### Finding the share of Al replaced by Ge that gives AlAs (wurtzite) a set distance to the site's neighbours

The task was to find the share of Al replaced by Ge that brought the distance to the site's neighbours of AlAs (wurtzite) to 2.4806 Å, within 0.0020 Å. Calculations were done with MACE-MPA-0 in MACE. The available runs covered 0, 5.56, 12.5 and 25 % and no other settings.

Starting at 5.56 %, we obtained 2.4892 Å. Too high, with no direction known from one run: the next run was at 12.5 % and gave 2.4963 Å. Reversing direction, we ran at 0 %, with a result of 2.4810 Å. It was within the tolerance, so the search stopped there.